# Searching for a wanted elastic constant C13 across crystals of two elements

The task is to pick, from 9 crystals of two elements, a crystal whose elastic constant C13 is 113.88 GPa, give or take 3.00 GPa. Each candidate is calculated in turn with PET-OMat-S+D3(BJ), using UPET 0.3.1.

The table below lists the volume per atom of each candidate, known from earlier calculations.

```
candidate  structure  volume per atom (Å³)
Mg3As2         P-3m1                  20.5
Mg3P2          P-3m1                  18.7
ZrS2       CdI2 type                  21.8
Bi2S3           R-3m                  25.5
Lu2O3          P-3m1                  12.4
BaCl2          P-62m                  29.3
Mg3Bi2         P-3m1                  27.2
Mg3Sb2         P-3m1                  25.3
ScN         P6_3/mmc                  13.3
```

When we choose among the candidates, a pattern from earlier results helps. In crystals of two elements, those with a larger volume per atom mostly have a lower elastic constant C13. First we take Mg3Sb2, for which the elastic constant C13 is 29.91 GPa. Too low, so next comes Lu2O3 with a smaller volume per atom of 12.4 Å³, giving 112.52 GPa. That is within the tolerance, which means we have found the crystal we wanted.